Crystals of space group C2/m that contain selenium: selection of a crystal with a given volume per atom

A crystal with a volume per atom of 28.2 Å³, within a tolerance of 0.4 Å³, is sought among 10 crystals of space group C2/m that contain selenium. Calculations are performed one crystal at a time, with PET-OMat-S in UPET.

The candidates and their previously known mean atomic masses are as follows.

| candidate | mean atomic mass (u) |
|---|---|
| ZrPtSn2Se8 | 96.3 |
| Pb2TeSe | 155.2 |
| Pb5Te4Se | 162.5 |
| Cd5Te4Se | 115.1 |
| NbV3Se8 | 73.1 |
| Sc2Ge3Te3Se3 | 84.3 |
| SnPb3Te2Se2 | 144.2 |
| Pb3SeS2 | 127.4 |
| Ge6Se5S | 71.9 |
| Cd2SeS | 84.0 |

The choice of candidates is guided by earlier results for crystals of space group C2/m that contain selenium, in which a higher mean atomic mass mostly goes with a larger volume per atom.

1. The search begins with NbV3Se8, giving 20.3 Å³.
2. Being below the target, the result points to a higher mean atomic mass. For Pb3SeS2 (mean atomic mass 127.4 u), the calculation gave 28.0 Å³.

This crystal reproduces 28.2 Å³ within the tolerance and is therefore the one that was looked for.